I looked for the strain along [100] under uniaxial stress that brings the transverse strain of Ti3Al5 (Pmmm) to -0.50 %, within 0.06 %, using PBEsol in GPAW and trying one setting after another. Bear in mind that the calculations can be set up at -2, -1, +1 and +2 % and at no other settings.

At -1 %, the first calculation came out at 0.29 %. The value so far was too high, and since a crystal that is stretched in one direction usually shrinks across it, the next setting had to lie on the side that corrects this. I chose +2 %, which gave -0.54 %.

Since this lies within the tolerance, the search was complete after two runs. Interpolating between the runs, exactly -0.50 % would be reached at about +1.86 %.